# Search over strain along a shortest lattice vector under uniaxial stress for the target electron affinity of InSe (single layer)

Runs with PBEsol in GPAW 26.7.0 determine at which strain along a shortest lattice vector under uniaxial stress the electron affinity of InSe (single layer) equals 3.772 eV, within 0.010 eV. Only the settings 0, +1, +2 and +4 % are available for runs.

A first run at +2 % returns 3.832 eV. This is too high, and one run does not show which way to move, so the second run goes to +4 %. It gives 3.965 eV.

From a linear estimate on the last two points, the target lies at about +1.1 %. The run at the nearest setting, +1 %, gives 3.768 eV. The result matches the target of 3.772 eV within the tolerance, and the search stops after three runs.